# Search among crystals of space group Ama2 for a given lattice parameter b

Among 10 crystals of space group Ama2, one with a lattice parameter b of 7.67 Å within 0.05 Å is sought. HSE06 calculations in VASP, one candidate at a time.

The candidates with their known mean atomic mass:

\begin{tabular}{lr}
\hline
candidate & mean atomic mass (u) \\
\hline
Mg2AlAgS4 & 39.0 \\
Cu2HgSnTe4 & 119.6 \\
MgGa2SiAs4 & 61.4 \\
Zn2GaAgS4 & 54.6 \\
Zn2AlCuTe4 & 91.5 \\
CdCu2SiTe4 & 97.2 \\
AlCuTe2 & 86.4 \\
MgAg2SnTe4 & 108.6 \\
ZnCu2GeS4 & 49.2 \\
ZnBeGeSnP4 & 48.7 \\
\hline
\end{tabular}

Previous results for crystals of space group Ama2 mostly pair a higher mean atomic mass with a larger lattice parameter b, and candidates are chosen accordingly. Starting with Zn2AlCuTe4: lattice parameter b 8.61 Å. Above the target, so a lower mean atomic mass is tried next. ZnBeGeSnP4, at 48.7 u, gives 7.65 Å. This crystal is the one looked for, and the search ends here.